The aim here is to find the strain along [001] under uniaxial stress at which AlRu (CsCl type) has a volume per atom of 13.760 Å³, within 0.010 Å³. The calculations use PBE in CP2K 2026.2. We only have calculations at -2.4, -1.2, 0, +1.2 and +2.4 %, so those are the settings to choose from.

Starting at −2.4 %, we get 13.515 Å³.

So far the result is too low. We know that stretching a crystal usually gives it more volume, so the search moves to −1.2 %. That run gives 13.575 Å³.

A straight line through the last two runs reaches the target at about +2.5 %. The nearest available setting is +2.4 %, which gives 13.760 Å³.

That result is within the tolerance, which ends the search.